Here is the question. Which of these 14 films that contain strontium has an ionisation energy of 3.020 eV, within 0.100 eV? We calculate the ionisation energy one candidate at a time, with PBEsol in SIESTA. The structures were relaxed beforehand. That was done with PBE.

First, the known values. Earlier calculations give each candidate's band gap, as listed here.

```json
[
  {"candidate": "Sr2ZrTiO6(100)", "crystal structure": "I4/m", "film": "8.5 Å", "band gap (eV)": 2.81},
  {"candidate": "SrCaTi2O6(100)", "crystal structure": "I-42m", "film": "8.2 Å", "band gap (eV)": 2.38},
  {"candidate": "Sr2ZnWO6(010)", "crystal structure": "P2_1/c", "film": "11.4 Å", "band gap (eV)": 2.03},
  {"candidate": "BaSrS2(001)", "crystal structure": "–", "film": "12 Å, Ba at the surface", "band gap (eV)": 2.18},
  {"candidate": "SrPbS2(001)", "crystal structure": "–", "film": "12 Å, Pb at the surface", "band gap (eV)": 1.41},
  {"candidate": "Sr4Bi2O(100)", "crystal structure": "I4/mmm", "film": "10.1 Å", "band gap (eV)": 0.39},
  {"candidate": "SrLaI4(001)", "crystal structure": "C2/c", "film": "6.2 Å", "band gap (eV)": 0.47},
  {"candidate": "SrCa2MgPb2(100)", "crystal structure": "Pmn2_1", "film": "5.1 Å", "band gap (eV)": 0.34},
  {"candidate": "Sr2HfSnO6(100)", "crystal structure": "I4/m", "film": "5.8 Å", "band gap (eV)": 2.89},
  {"candidate": "Sr2TiSnO6(100)", "crystal structure": "I4/m", "film": "5.6 Å", "band gap (eV)": 3.00},
  {"candidate": "SrS(001)", "crystal structure": "–", "film": "12 Å, Sr at the surface", "band gap (eV)": 2.54},
  {"candidate": "SrHfO3(100)", "crystal structure": "I4/mcm", "film": "11.6 Å", "band gap (eV)": 3.89},
  {"candidate": "SrCd2Sb2(11-20)", "crystal structure": "P-3m1", "film": "9.6 Å", "band gap (eV)": 0.74},
  {"candidate": "SrSnO3(100)", "crystal structure": "Pnma", "film": "8.7 Å", "band gap (eV)": 1.24}
]
```

Earlier results for films that contain strontium show a trend. Those with a larger band gap mostly have a higher ionisation energy. We use this to guide the choice.

1. First up is Sr2TiSnO6(100), which gives 5.116 eV.
2. Too high. We move to SrSnO3(100), whose band gap is smaller at 1.24 eV. That gives 5.827 eV.
3. The result for SrSnO3(100) moved away from the target. That goes against the rule of thumb. So the band gap is not all that matters. Since the value is above the target, we try SrCa2MgPb2(100), with a smaller band gap of 0.34 eV. This gives 1.710 eV.
4. Fit a line through the two latest results. It suggests a band gap of roughly 0.63 eV. Among the rest, SrCd2Sb2(11-20) is closest with 0.74 eV. That gives 3.882 eV.
5. Use the last two results for a linear estimate. It gives a band gap near 0.58 eV. The best match left is SrLaI4(001), at 0.47 eV, which gives 2.977 eV.

That result falls inside the tolerance. The search ends here with this crystal, after five runs.